## Which of the crystals that contain carbon reaches a wanted elastic constant C44

I look among 11 crystals that contain carbon for one with an elastic constant C44 of 156.4 GPa within 6.0 GPa, calculating each candidate in turn with PBEsol in GPAW.

Earlier calculations provide the formation energy for each candidate, as follows.

| candidate | structure | formation energy (eV/atom) |
|---|---|---|
| Ti2CO | R-3m | -1.8673 |
| Ti3MoC4 | I4/mmm | -0.7396 |
| TaVC2 | P4/mmm | -0.5277 |
| Ti3GaC2 | P6_3/mmc | -0.8798 |
| TaMoC2 | P-6 | -0.0029 |
| SiC | wurtzite | -0.2454 |
| Sc3PbC | Pm-3m | -0.7695 |
| Si7SnC8 | F-43m | -0.0615 |
| ZrGeC2 | P3m1 | 0.2446 |
| Ga2CS | R3m | -0.0319 |
| NaC | I4_1/acd | 0.2926 |

In earlier results for crystals that contain carbon, the elastic constant C44 mostly falls as the formation energy rises, so a higher formation energy points to a lower elastic constant C44. I picked candidates on that basis. NaC comes first, and its elastic constant C44 is 13.0 GPa. The last result falls short, so I turn to Ti3GaC2, whose formation energy of -0.8798 eV/atom is lower. This gives 128.5 GPa. Since the value is below the target, I choose Ti2CO, whose formation energy is lower at -1.8673 eV/atom. Its result is 153.9 GPa. With this result, the search is complete. This is the crystal I was after.